Among 11 crystals of space group P4/nmm, one with a mean nearest-neighbour distance of 2.76 Å, within 0.01 Å, is wanted. Calculations with EAM in LAMMPS treat one candidate at a time.

For each candidate, the mean atomic mass is known in advance, as listed below.

```json
[
  {"candidate": "AgAu", "mean atomic mass (u)": 152},
  {"candidate": "AgPd", "mean atomic mass (u)": 107},
  {"candidate": "CoNiPd4", "mean atomic mass (u)": 91},
  {"candidate": "Ti2CoCu", "mean atomic mass (u)": 55},
  {"candidate": "FeMo", "mean atomic mass (u)": 76},
  {"candidate": "Ta4Co2WMo", "mean atomic mass (u)": 140},
  {"candidate": "Cu2Ag3", "mean atomic mass (u)": 90},
  {"candidate": "CoCu", "mean atomic mass (u)": 61},
  {"candidate": "AlAg", "mean atomic mass (u)": 67},
  {"candidate": "TiTaCu", "mean atomic mass (u)": 97},
  {"candidate": "CuAg", "mean atomic mass (u)": 86}
]
```

The choice is guided by a trend seen in earlier results for crystals of space group P4/nmm. In these, the mean nearest-neighbour distance is mostly larger where the mean atomic mass is higher.

The first candidate is TiTaCu. Its mean nearest-neighbour distance comes out as 2.71 Å. The next candidate, AgPd, has a higher mean atomic mass of 107 u, since the last result was too low. It gives 2.76 Å. The tolerance is satisfied. The search ends with this crystal.